Target: a transverse speed of sound of 3.238 km/s ± 0.080 km/s, sought among 11 crystals of three elements. Each candidate is a separate SevenNet-l3i5 calculation in SevenNet 0.13.0.

The table below gives the known mean atomic mass for every candidate.

| candidate | structure | mean atomic mass (u) |
|---|---|---|
| ZnAlW2 | P4/mmm | 115.01 |
| NbWC | R3m | 96.25 |
| Ta5Al2C3 | R-3m | 99.47 |
| LiNi2Si | P6_3/mmc | 38.10 |
| ZrTiSi2 | Pmc2_1 | 48.82 |
| In4SbP3 | Amm2 | 84.25 |
| Hf2CO | R-3m | 96.25 |
| LaYAl6 | P-6m2 | 48.71 |
| LiTlAg2 | I4/mmm | 106.77 |
| TiSiO4 | I4_1md | 23.32 |
| Fe6SiSn | R-3m | 60.23 |

For crystals of three elements, earlier results link a higher mean atomic mass to a lower transverse speed of sound in most cases, so candidates were chosen with this in mind.

A first calculation for LaYAl6 returns 2.115 km/s.

To bring the value up, a candidate with a lower mean atomic mass is needed. TiSiO4, whose mean atomic mass is 23.32 u, gives 5.388 km/s.

Draw a straight line through the last two results. It reaches the target near a mean atomic mass of 40.00 u. The closest remaining candidate is LiNi2Si (38.10 u), and it gives 3.203 km/s.

That matches 3.238 km/s closely enough, so the search stops after three runs.